Finding the strain along [010] under uniaxial stress at which HfTa4C5 (C2/m) has the mean nearest-neighbour distance we want

The goal is a mean nearest-neighbour distance of 2.2202 Å for HfTa4C5 (C2/m), within 0.0004 Å. We look for the strain along [010] under uniaxial stress that gives it. The runs use PBEsol in VASP. The catch is that runs exist for -2.4, -1.6, -0.8 and 0 % and for nothing in between.

First try: 0 %. That gives 2.2209 Å.
The value came out too high. What we know is that stretching a crystal usually moves its atoms apart. So −0.8 % is the sensible next step. It gives 2.2200 Å.
That is close enough to the target. The search took two runs.
An interpolation between the runs puts exactly 2.2202 Å at roughly −0.622 %.